Finding the biaxial strain in the (0001) plane at which Ga5As4P (R3m) attains a chosen density

Using SevenNet-l3i5 in SevenNet 0.13.0, I searched for the biaxial strain in the (0001) plane at which the calculated density of Ga5As4P (R3m) equals 4.94 g/cm³ to within 0.01 g/cm³. Calculations can be carried out only at the following settings: -1, -0.5, 0, +0.5 and +1 %.

I began at 0 % and obtained 4.88 g/cm³.

Given that stretching a crystal usually lowers its density, and that the value so far was too low, the appropriate next setting was -1 %. At this setting I found 4.95 g/cm³.

With this value inside the tolerance, I stopped the search after two runs in total.

From the runs performed, I estimate that exactly 4.94 g/cm³ corresponds to about -0.857 %.